Target: a density of 4.43 g/cm³ ± 0.01 g/cm³ for Si5Ge3Sn2 (R3m). Runs with LDA in CP2K 2026.2 vary the pressure until the target is met. Runs are possible only at 0, 0.5, 1 and 2 GPa.

A run at 2 GPa opens the search with 4.52 g/cm³.

The current result is too high. It is known that pressure raises the density. This points to 0.5 GPa, which gives 4.43 g/cm³.

With this result inside the tolerance, the search ends. It takes two runs in all.